# Screening films that contain oxygen for a wanted value of electron affinity

Problem: which of 14 films that contain oxygen has an electron affinity of 6.93 eV, within 0.10 eV? I calculate the electron affinity with PBEsol in SIESTA 5.4.2, one candidate at a time.

From earlier calculations, the candidates have the following band gaps.

| candidate | crystal structure | film | band gap (eV) |
|---|---|---|---|
| CsSO2F(010) | Pnma | 9.5 Å | 3.73 |
| SiO2(010) | Pna2_1 | 7.1 Å | 3.76 |
| BaLaYHfO6(001) | – | 9 Å, Y at the surface | 3.59 |
| YTaO4(100) | P2_1 | 5.1 Å | 2.96 |
| Mg3ZnO4(110) | – | 12 Å, Zn at the surface | 1.30 |
| MgZn3O4(010) | Cm | 6.5 Å | 1.98 |
| BiVO4(110) | I4_1/amd | 10.3 Å | 2.40 |
| Ti2N2O(010) | Cmc2_1 | 6.0 Å | 2.25 |
| Nb2O5(010) | Pmmn | 19.5 Å | 0.89 |
| TaAgO3(11-20) | R-3c | 11.0 Å | 1.91 |
| Sn3PbO8(010) | Cmmm | 6.8 Å | 0.61 |
| SiGeO4(001) | P2_1/c | 4.7 Å | 4.22 |
| KLaHf2O6(100) | I-42m | 11.4 Å | 3.80 |
| MgAlInO4(11-20) | R3m | 6.6 Å | 1.91 |

I choose using a trend from earlier results for films that contain oxygen: where the band gap is larger, the electron affinity is mostly smaller.

For Ti2N2O(010), my first candidate, I obtain 2.36 eV.

To bring the value up I need a smaller band gap, so I calculate Sn3PbO8(010) (0.61 eV) and find 7.00 eV.

The result is within the tolerance, so this is the crystal I wanted.